Selecting from crystals that contain phosphorus by band gap

We searched 13 crystals that contain phosphorus for one with a band gap of 2.1 eV, within 0.1 eV. Each candidate was calculated in turn with r2SCAN in the unnamed code. The known mean atomic mass of every candidate is listed below.

| candidate | structure | mean atomic mass (u) |
|---|---|---|
| Mg3P2 | P-3m1 | 27 |
| Al3GaIn2P6 | P-4m2 | 47 |
| TaSbP4O10 | Pc | 37 |
| Ga6Sb3As2P | P31m | 80 |
| InP | zinc blende | 73 |
| CaPt2P2 | I4/mmm | 98 |
| Ag3P | R-3m | 89 |
| TaWMoP3 | P-6m2 | 92 |
| TiP | P6_3/mmc | 39 |
| CdSnAsP | R3m | 84 |
| Ba3BPO3 | P6_3/mmc | 63 |
| Ga2AsP | R-3m | 61 |
| Zr3Sn3P5N3 | P-6 | 59 |

For crystals that contain phosphorus, earlier results show that the band gap is mostly smaller where the mean atomic mass is higher. The search made use of this.

We began with Ba3BPO3, which gives 1.8 eV.

The value is too low. The next candidate, Zr3Sn3P5N3, has a lower mean atomic mass of 59 u and gives 0.3 eV.

The result for Zr3Sn3P5N3 moved away from the target, against the rule of thumb. The mean atomic mass is not all that counts. To raise the result, we chose TaSbP4O10, whose mean atomic mass is lower (37 u). This gives 2.1 eV.

This is the crystal that was sought.